### A crystal with the wanted lattice parameter a among crystals of space group R-3 that contain oxygen

Here is the search for a lattice parameter a of 4.8797 Å, within 0.0400 Å, among 11 crystals of space group R-3 that contain oxygen. Each candidate was calculated in turn with HSE06 in VASP.

Each candidate's mean atomic mass was known in advance:

<table>
<tr><th>candidate</th><th>mean atomic mass (u)</th></tr>
<tr><td>HfZnO3</td><td>58.37</td></tr>
<tr><td>Ba2LaRuO6</td><td>61.06</td></tr>
<tr><td>La2MgSiO6</td><td>42.62</td></tr>
<tr><td>La2MgTiO6</td><td>44.60</td></tr>
<tr><td>CdSiO3</td><td>37.70</td></tr>
<tr><td>La2AlGaO6</td><td>47.05</td></tr>
<tr><td>VAuO3</td><td>59.18</td></tr>
<tr><td>CdPbO3</td><td>73.52</td></tr>
<tr><td>HfCdO3</td><td>67.78</td></tr>
<tr><td>CoSnO3</td><td>45.13</td></tr>
<tr><td>Ba2BiSbO6</td><td>70.14</td></tr>
</table>

The guide here was a trend from earlier results for crystals of space group R-3 that contain oxygen, in which a higher mean atomic mass mostly comes with a larger lattice parameter a. CoSnO3 came first and gave 5.2935 Å. That is too high, so the next candidate needed a lower mean atomic mass: CdSiO3, with 37.70 u. It gave 4.8776 Å. Since this is within the tolerance, this crystal is the answer, found after two runs.